## Band gap of AlInO3 (R3) as a function of biaxial strain in the (0001) plane

The question addressed here is which biaxial strain in the (0001) plane gives AlInO3 (R3) a band gap of 3.81 eV, with a tolerance of 0.02 eV. The answer is obtained from HSE06@PBE calculations in GPAW. All calculations were performed on structures that had been relaxed beforehand with PBEsol. Calculations are available only at the following settings: 0, +0.75, +1.5 and +2.25 %.

At +0.75 %, the starting point, the calculation returns 3.93 eV.

The target has been exceeded. A second point is needed to determine the direction, so a run at +2.25 % follows, giving 3.67 eV.

A straight line through the last two runs reaches the target at about +1.44 %. The nearest available setting is +1.5 %, which gives 3.80 eV.

The result matches the target within the tolerance, and the workflow stops after three runs.